Locating the biaxial strain in the (0001) plane that yields a desired minimum direct gap for YAlO3 (R-3c)

This section locates the biaxial strain in the (0001) plane at which the calculated minimum direct gap of YAlO3 (R-3c) equals 4.797 eV, within 0.030 eV. All runs use LDA (VWN) in FLEUR MaX-R8.1. These calculations start from structures relaxed with PBE. Calculations are available only at -1.5, 0, +1.5 and +3 %.

The first run, at 0 %, gives 5.012 eV. With the result above the target and only one point available, a run at +1.5 % tests the direction. It returns 4.790 eV. This lies within the tolerance, and the search ends after two runs. Between the runs, the exact value of 4.797 eV corresponds to about +1.45 %.